Finding a crystal with a given volume per atom among crystals that contain molybdenum

The question was which of 11 crystals that contain molybdenum had a volume per atom of 19.265 Å³, within 0.300 Å³. We calculated the volume per atom one candidate at a time, with rVV10 in VASP.

The table below gave the mean atomic mass of each candidate, known before the search started.

```
candidate    structure  mean atomic mass (u)
ReMoTe4             Pm                   132
PtMoSe4           P2/m                   101
ReMoS4           P-6m2                    68
W3MoSe2S6         P3m1                    83
Nb2WMoSe6S2       Pmm2                    84
WMoSe3S           P3m1                    91
VMoTe3S           P3m1                    94
TaMoTe4          P-6m2                   131
WMo3S8           P-6m2                    61
WMoTe2Se2         P3m1                   115
WMoS4            P-6m2                    68
```

Among crystals that contain molybdenum, earlier results showed a higher mean atomic mass mostly going with a larger volume per atom, and that guided which candidate we picked.

We picked WMo3S8 to start with, and it came out at 18.525 Å³.

That was too low, so the next crystal had a higher mean atomic mass. It was ReMoS4, with 68 u, and it gave 18.505 Å³.

For ReMoS4 the value went the wrong way, which showed that mean atomic mass did not tell the whole story. The search continued. Since the result was below the target, we moved to a higher mean atomic mass and took W3MoSe2S6 (83 u), which gave 19.297 Å³.

So this was the crystal we had been looking for.